### Finding the pressure that gives Ti2Fe4SnC (P4/mmm) a chosen density

The question now is at which pressure the density of Ti2Fe4SnC (P4/mmm) reaches 8.715 g/cm³, to within 0.020 g/cm³. I answer it with LDA calculations in the unnamed plane-wave code. For this question I work with the settings 0, 2.5, 5 and 10 GPa only, because those are the ones at which a run can be done.

The first run, at 0 GPa, gives 8.405 g/cm³.
So far the result is too low, and I know that pressure raises the density. That points me to 2.5 GPa. It gives 8.489 g/cm³.
The linear estimate from the last two runs is about 9.2 GPa. The nearest setting I can use is 10 GPa, and there I obtain 8.723 g/cm³.
That meets the target 8.715 g/cm³ within the tolerance, and I stop.